At which strain along [11-20] under uniaxial stress does HfCo6Ge6 (P6/mmm) have a uniaxial stress of -5.494 GPa? Tolerance 0.500 GPa. Runs use PET-OMat-S in UPET. The available settings are -2, -1, +1 and +2 %. Nothing in between can be run.

Started at -1 %. Result: -2.473 GPa. -2 % is next, because more stretching needs more tensile stress and the value so far is too high. It gives -5.183 GPa. This meets the target of -5.494 GPa. Done after two runs.